### Matching the density of ZnTe (wurtzite) to a target value through the strain along [11-20] under uniaxial stress

Calculations with LDA in SIESTA are used to find the strain along [11-20] under uniaxial stress at which ZnTe (wurtzite) has a density of 5.730 g/cm³, to within 0.004 g/cm³. No settings other than -2, -1, 0, +1 and +2 % were considered in the runs.

The first calculation, at 0 %, results in 5.751 g/cm³.

It is known that stretching a crystal usually lowers its density. As the current value is too high, +1 % is run next and gives 5.730 g/cm³.

This result lies within the tolerance, so no further runs are made.